**Looking among crystals that contain gallium for a given band gap**

Among 11 crystals that contain gallium, we look for one with a band gap of 5.915 eV, to within 0.100 eV. Each candidate is calculated in turn with HSE06, using VASP. Before these calculations, the structures had been relaxed with a different method, r2SCAN.

We already know the mean atomic mass of all candidates, as follows.

\begin{tabular}{lrr}
\hline
candidate & structure & mean atomic mass (u) \\
\hline
GaInAg2O4 & P-3m1 & 58.0 \\
Ga3AsP2O12 & C2 & 29.9 \\
GaIn2Bi2P & I-4m2 & 124.7 \\
Ga3SbP2 & P3m1 & 65.5 \\
GaAlN2 & Pmn2\_1 & 31.2 \\
Al3Ga2Sb5 & I-4m2 & 82.9 \\
Ga2AsP & Pmn2\_1 & 61.3 \\
ZnGaNO & Pmc2\_1 & 41.3 \\
YSc2GaN4 & Pmmm & 38.1 \\
GaN & R-3m & 41.9 \\
AlGaIn2As2P2 & Cmm2 & 67.3 \\
\hline
\end{tabular}

Among crystals that contain gallium, a higher mean atomic mass has mostly gone with a smaller band gap in earlier results. We use this to decide which candidate to try.

1. Our first choice is Ga3SbP2. The result is 0.530 eV.
2. The value falls short, so we go to Ga3AsP2O12, whose mean atomic mass of 29.9 u is lower. We obtain 5.928 eV.

This is the crystal we were looking for, and the search ends here.